## Selecting from crystals of space group Cmmm by maximum zone-centre phonon frequency without LO shift

Among 12 crystals of space group Cmmm, we looked for a maximum zone-centre phonon frequency without LO shift of 211.34 cm⁻¹, within 20.00 cm⁻¹. The maximum zone-centre phonon frequency without LO shift was computed with PBEsol in the unnamed plane-wave code for one candidate at a time. Earlier calculations provide the mean nearest-neighbour distance for all candidates. The table lists them.

```
candidate  mean nearest-neighbour distance (Å)
InWO4                                    1.977
In3Ni2Cu                                 2.602
HfGeO4                                   1.938
NbSbO4                                   2.027
TaW                                      2.768
AlW                                      2.684
ThMoB4                                   2.047
ZrHf3N4                                  2.244
Hf3GeO8                                  1.983
V4C3                                     2.003
Ta5Mo                                    2.785
TiWC                                     2.059
```

For crystals of space group Cmmm, earlier results show that the maximum zone-centre phonon frequency without LO shift is mostly lower where the mean nearest-neighbour distance is larger. The search made use of this.

NbSbO4 was calculated first. It gives 668.55 cm⁻¹. The value is too high. The next candidate, In3Ni2Cu, has a larger mean nearest-neighbour distance of 2.602 Å and gives 247.22 cm⁻¹. A straight line through the last two results puts the target at a mean nearest-neighbour distance of about 2.651 Å. Of the remaining candidates, AlW comes nearest (2.684 Å). It gives 356.14 cm⁻¹. AlW does not follow the rule of thumb, since its result lies further from the target. The mean nearest-neighbour distance is not the only factor. To lower the result, we chose Ta5Mo, whose mean nearest-neighbour distance is larger (2.785 Å). This gives 202.83 cm⁻¹. This crystal meets the target of 211.34 cm⁻¹, and the search ends.